Aim: the pressure that brings the elastic constant C12 of AlAs (zinc blende) to 63.27 GPa, within 1.00 GPa. Method: PBEsol in Quantum ESPRESSO. I can run the calculations only at the following settings: 0, 2, 4 and 6 GPa.

Run 1 is at 4 GPa. It gives 71.61 GPa. With the value above the target and only one run done, I probe at 6 GPa. The result is 79.92 GPa. I estimate the target at about 2.0 GPa with a straight line through the previous two runs. Running at 2 GPa, the nearest setting, I obtain 63.11 GPa. This is close enough to 63.27 GPa, so no further run is needed.